Protocol: the biaxial strain in the (001) plane needed for a target effective electron mass of La2TiO5 (Pnma)

I want to find the biaxial strain in the (001) plane at which La2TiO5 (Pnma) has an effective electron mass of 2.090 mₑ, within 0.010 mₑ. For this, I run PBEsol calculations in VASP 6.6.1. I can run the calculations only at the following settings: -2, -1, 0, +1 and +2 %.

I start at 0 %. The result is 2.066 mₑ.
The value is below the target, and one run does not show the direction. A second run at +2 % gives 2.204 mₑ.
The target lies between the results at 0 % and +2 %, so I run at +1 %, which lies between them. It gives 2.115 mₑ.
Result of the search: no setting qualifies. The target of 2.090 mₑ sits between the values from 0 % and +1 %, two neighbouring settings, and both miss the tolerance. The best I have is 0 %, at 2.066 mₑ. A straight line through both results crosses 2.090 mₑ at about +0.5 %.

I list the complete sequence of runs below, in the order in which I performed them.

```
strain (%),electron mass (mₑ)
0,2.066
2,2.204
1,2.115
```